## Screening crystals of two elements by effective hole mass

We searched 15 crystals of two elements for one with an effective hole mass of 0.684 mₑ, within 0.020 mₑ, computing the effective hole mass of each candidate in turn with MS2 in GPAW.

The band gap of every candidate is available from earlier calculations and is collected here.

```
candidate             band gap (eV)
BeTe (zinc blende)             2.31
GaSb (zinc blende)             0.43
GeO2 (P4_12_12)                3.66
BSb (zinc blende)              0.85
SrSe (rock salt)               2.62
SiC (wurtzite)                 2.61
AlSb (zinc blende)             1.52
CdSe (zinc blende)             0.92
HfO2 (fluorite)                4.00
Li2Te (antifluorite)           2.85
SiSn (zinc blende)             0.92
SnC (P6_3mc)                   0.85
SnC (zinc blende)              0.79
BP (zinc blende)               1.71
SiSn (wurtzite)                0.64
```

In earlier results for crystals of two elements, the effective hole mass was mostly larger where the band gap was larger. The search uses this as a guide.

For GaSb, the first candidate, the effective hole mass is 0.062 mₑ.

Too low, so a larger band gap was needed next. AlSb, with a band gap of 1.52 eV, yields 0.225 mₑ.

This is too low, so we turned to a crystal with a larger band gap: SiC, whose band gap is 2.61 eV, gives 0.691 mₑ.

This is within the tolerance, so the crystal sought has been found after three runs.